Here is how I searched 13 crystals that contain aluminium for a density of 4.499 g/cm³, within 0.100 g/cm³. The runs used r2SCAN in VASP, one candidate at a time. The table lists the mean atomic mass of each candidate. These values were known beforehand.

```
candidate    structure  mean atomic mass (u)
Al2CoRh         P4/mmm                  54.0
AlIn3N4           R-3m                  53.4
AlMo2           I4/mmm                  73.0
AlGa3P2N2           Cm                  40.8
NbAlCo2         P4/mmm                  59.4
TiAl3C3       P6_3/mmc                  23.5
Sc3AlN4           P2/m                  27.2
Al2GaIn5Se8         C2                  83.1
AlIr              R-3m                 109.6
YAl3Te4           I422                  85.0
AlInO3             R32                  38.0
BaAlGeH           P3m1                  59.5
AlCoGe          P4/nmm                  52.8
```

I chose by mean atomic mass. In earlier results for crystals that contain aluminium, crystals with a higher mean atomic mass mostly have a higher density. AlCoGe came first, with a result of 6.029 g/cm³. The result was above the target. So I went to a lower mean atomic mass and chose AlGa3P2N2 (40.8 u). That gave 4.429 g/cm³. This one fits, so I stopped here.